We want the effective hole mass of NaCrO2 (C2/m) at 2.215 mₑ, within 0.010 mₑ. Calculations with PBEsol in VASP 6.6.1 tell us which biaxial strain in the (001) plane achieves this. Here the calculation accepts only a few settings, namely -3, -1.5, 0, +1.5 and +3 %.

At 0 %, our first run yields 2.313 mₑ. Too high. With only one run we lack a direction, so we calculate at -1.5 % and find 2.261 mₑ. We fit a straight line to the last two runs and read off about -2.8 %. The run at -3 %, nearest to that, gives 2.212 mₑ. With this value inside the tolerance, the search is complete after three runs.